Among 11 crystals of space group C2/m that contain selenium, we look for one with a maximum zone-centre phonon frequency without LO shift of 190 cm⁻¹ within 4 cm⁻¹. MACE-MPA-0+D3(BJ) calculations in MACE handle one candidate after the other.

Each candidate already has a bulk modulus from earlier calculations. The table collects these values.

| candidate | bulk modulus (GPa) |
|---|---|
| HfSn2Se6 | 27 |
| WMoTeSe3 | 63 |
| Zr3Se4S2 | 37 |
| BiSbTeSe2 | 35 |
| Bi4Te4SeS | 36 |
| ZrHf4Se10 | 31 |
| HfPt2Se6 | 44 |
| Bi2Sb2Te3Se3 | 33 |
| Cs2PbSe3 | 15 |
| Bi4Se3S3 | 35 |
| BiSbTe2Se | 34 |

The search draws on a trend from earlier results: crystals of space group C2/m that contain selenium with a higher bulk modulus mostly have a higher maximum zone-centre phonon frequency without LO shift.

For Bi4Te4SeS, the first candidate, the calculation yields 198 cm⁻¹.

The result exceeds the target. We pick BiSbTe2Se, with a lower bulk modulus of 34 GPa, and obtain 174 cm⁻¹.

The result falls short of the target. We pick BiSbTeSe2, with a higher bulk modulus of 35 GPa, and obtain 190 cm⁻¹.

This crystal reaches the target of 190 cm⁻¹ within the tolerance, and the search stops.